The question is which of 8 hafnium-doped crystals has a substitution energy of -7.0 eV, within 0.2 eV. The substitution energy is calculated for one candidate at a time with PBE in VASP.

Each candidate has a distance to the site's neighbours from earlier calculations. These values are collected in the table.

| candidate | crystal structure | defect | mean distance to neighbours (Å) |
|---|---|---|---|
| LiBiF6 | R-3 | Hf-doped, cell of 32 atoms | 2.0085 |
| Ta2WMoN4 | P-6m2 | Hf-doped, cell of 32 atoms | 2.2095 |
| ScN | rock salt | Hf-doped, cell of 32 atoms | 2.2254 |
| Y2TaNbO8 | C2 | Hf-doped, cell of 24 atoms | 2.2381 |
| TiTaNi4 | F-43m | Hf-doped, cell of 24 atoms | 2.8653 |
| LaSi2 | I4_1/amd | Hf-doped, cell of 30 atoms | 3.1151 |
| TaNbN2 | P-6m2 | Hf-doped, cell of 36 atoms | 2.2647 |
| W3MoSi7Ge | Amm2 | Hf-doped, cell of 24 atoms | 2.6872 |

This search draws on earlier results for hafnium-doped crystals. In those, the substitution energy was mostly higher when the distance to the site's neighbours was larger. The next candidate is chosen accordingly. The first candidate is Hf-doped TaNbN2. Its substitution energy comes out as -0.4 eV. The value is too high. The search moves to a smaller distance to the site's neighbours. For Hf-doped LiBiF6, with 2.0085 Å, the result is -6.9 eV. This result meets the target of -7.0 eV. The search ends with this crystal.